**Screening films with (10-10) faces by work function**

The target is a work function of 4.60 eV, with a tolerance of 0.06 eV. There are 8 films with (10-10) faces to choose from. Each work function comes from a PBEsol calculation in GPAW. Previously calculated values of the mean nearest-neighbour distance are shown below. Each row is one candidate.

| candidate | crystal structure | film | mean nearest-neighbour distance (Å) |
|---|---|---|---|
| LiNbS2(10-10) | P6_3/mmc | 14.4 Å | 2.46 |
| Sr(10-10) | hcp | 10.9 Å | 4.13 |
| RhB(10-10) | NiAs type | 11.6 Å | 2.08 |
| Sr2Pb(10-10) | – | 11 Å, Pb at the surface | 3.56 |
| Al3Pt2(10-10) | P-3m1 | 3.6 Å | 2.47 |
| AlAg(10-10) | R-3m | 5.1 Å | 2.61 |
| YGaPb(10-10) | P-62m | 19.9 Å | 2.85 |
| CdNiSn2(10-10) | – | 7 Å, Sn at the surface | 2.57 |

For films with (10-10) faces, earlier data link mean nearest-neighbour distance and work function in opposite directions. A larger mean nearest-neighbour distance mostly comes with a smaller work function. The search follows this link.

The search starts with AlAg(10-10). The result is 4.40 eV.

This is too low. So a crystal with a smaller mean nearest-neighbour distance is next: LiNbS2(10-10), with 2.46 Å. It gives 4.66 eV.

This crystal meets the target. No further candidates were checked.